# Screening arsenic-doped crystals for change in volume per atom

The target is a change in volume per atom of 2.77 %, within 0.20 %, among 9 arsenic-doped crystals. Each candidate is calculated in turn with r2SCAN, using VASP. From earlier calculations, the distance to the site's neighbours of every candidate is already known:

| candidate | crystal structure | defect | mean distance to neighbours (Å) |
|---|---|---|---|
| RuO2 | P4_2/mnm | As-doped, cell of 24 atoms | 2.2380 |
| Si2GeC | I-42d | As-doped, cell of 32 atoms | 2.3940 |
| BiSeO | I4/mmm | As-doped, cell of 30 atoms | 2.3206 |
| Si5C | P2/m | As-doped, cell of 24 atoms | 2.0010 |
| AlIn5N6 | P3m1 | As-doped, cell of 36 atoms | 2.4992 |
| HgSe | zinc blende | As-doped, cell of 32 atoms | 2.5550 |
| Mg2BeCd2Te5 | R3m | As-doped, cell of 30 atoms | 2.5396 |
| FeSi | CsCl type | As-doped, cell of 32 atoms | 2.3923 |
| SiGeSn | P3m1 | As-doped, cell of 24 atoms | 2.6256 |

Earlier results for arsenic-doped crystals show that those with a larger distance to the site's neighbours mostly have a smaller change in volume per atom. This guides the choice among the candidates.

For As-doped HgSe, the first candidate, the calculation gives -0.48 %.

Since the result falls short of the target, As-doped BiSeO follows, its distance to the site's neighbours being smaller at 2.3206 Å. The result is 0.17 %.

The value is below the target. A candidate with a smaller distance to the site's neighbours, As-doped RuO2 at 2.2380 Å, gives 5.51 %.

Search outcome: based on the results so far and the rule that guided the search, the wanted crystal should have a distance to the site's neighbours between 2.2380 Å and 2.3206 Å. None of the untried candidates falls in that range. The closest result was that of As-doped BiSeO, at 0.17 %.